On the biaxial strain in the (001) plane required for a given strain normal to the plane of Zr2Hf2Si3Ge (Pm)

The question considered here is which biaxial strain in the (001) plane gives Zr2Hf2Si3Ge (Pm) a strain normal to the plane of -1.951 %, to within 0.200 %. It is answered with PBEsol calculations carried out in VASP. The set of settings at which calculations were possible is limited to -2.4, -1.2, +1.2 and +2.4 %.

The first calculation, at -2.4 %, gives 2.338 %. Given that the present result is too high, and given that a crystal that is stretched in a plane usually gets thinner across it, the appropriate next setting is +1.2 %. It gives -1.066 %. On a linear estimate from the last two points, the target should be reached at roughly +2.1 %. At +2.4 %, the nearest setting available, the calculation gives -2.041 %. The target is thus reached within the tolerance, and the search ends here.

All of the calculations mentioned in the preceding paragraphs are summarised below in chronological order.

```
strain (%)  normal strain (%)
-2.4                    2.338
1.2                    -1.066
2.4                    -2.041
```